**Finding a wanted elastic constant C11 among crystals of space group P4/mmm that contain selenium**

I used PET-OMat-S in UPET to find which of 10 crystals of space group P4/mmm that contain selenium reaches an elastic constant C11 of 73 GPa. The tolerance was 4 GPa, and each run covered one candidate. Each candidate's formation energy is known from earlier calculations, as follows:

```
candidate,formation energy (eV/atom)
K4SrSe2I2,-1.3194
ZrWSe4,-0.3943
PtGeTeSe,-0.1365
AlPbAsSe,-0.1580
ZnHgSeS,-0.1568
Cd4Te2SeS,-0.3270
Zn3PtTeSe3,-0.2780
K3BaSe2I,-1.3578
K3BaSe2Cl,-1.5522
K3BaSe2Br,-1.4780
```

Among crystals of space group P4/mmm that contain selenium, a higher formation energy mostly goes with a higher elastic constant C11. That is what earlier results show. It guided my choice here.

ZnHgSeS came first. Its elastic constant C11 is 103 GPa. That is too high. So the next candidate has a lower formation energy: ZrWSe4, at -0.3943 eV/atom. It gives 99 GPa. The value is too high. Next came K4SrSe2I2, with a lower formation energy of -1.3194 eV/atom. That gives 14 GPa. I stopped the search after three runs without a match. We were aiming for 73 GPa. The results and the search rule put the wanted formation energy between -1.3194 eV/atom and -0.3943 eV/atom. No candidate left untried has a formation energy in that window. The closest was ZrWSe4, with 99 GPa.